The aim is to locate the pressure for which Ge6TeSe5 (C2/m) has a lattice parameter b of 4.018 Å, accurate to 0.001 Å, and SIESTA 5.4.2 calculations at the WC level serve this purpose. Because runs can be performed only at 0, 0.5, 1 and 2 GPa, the discussion that follows is confined to these settings.

The opening run is made at 1 GPa and returns 4.013 Å. The result so far was too low, and since pressure usually shortens the lattice parameters, the next run used 0 GPa, which gave 4.026 Å. Drawing a straight line through the last two points suggests roughly 0.62 GPa, so the run is made at the nearest setting, 0.5 GPa, which yields 4.018 Å. The result is therefore close enough to the target, and the search concluded after three runs.